### A search for a wanted Young's modulus among crystals that contain niobium

The question is which of 13 crystals that contain niobium has a Young's modulus of 323.2 GPa, within 10.0 GPa. The Young's modulus is calculated for one candidate at a time, with MACE-MPA-0 in MACE. We already have the volume per atom of each candidate from earlier calculations. The values are as follows.

```
candidate          structure  volume per atom (Å³)
TaNb4As5                C2/m                  18.2
TaNb2C3                 Immm                  11.4
Ti2NbCo8Cu              Pmm2                  12.4
Ta2Nb2SiC3               R3m                  12.7
Ti2NbN3                 Cmcm                  10.0
Lu4NbAlO10                Cc                  14.2
Nb3CN2                   R32                  11.2
TaNb2VC2N2                Pm                  10.8
BaNbO3      cubic perovskite                  14.3
Sr4ScNbSe8              C2/m                  29.4
TaNb4CN4                P3m1                  11.1
NbAlN2                  R-3m                   9.7
ZrTi2NbN4                R3m                  10.6
```

Earlier results for crystals that contain niobium show a pattern. Those with a larger volume per atom mostly have a lower Young's modulus. This guides our choice among them. The first candidate is NbAlN2. Its Young's modulus comes out at 383.9 GPa. The result is too high. The search moves to a larger volume per atom. The next candidate is Ti2NbCo8Cu, at 12.4 Å³. It yields 194.5 GPa. Drawing a straight line through the two latest results gives a volume per atom of about 10.6 Å³. The nearest candidate left is ZrTi2NbN4, with a volume per atom of 10.6 Å³. Its result is 329.3 GPa. This value is close enough to 323.2 GPa. The search is complete after three runs.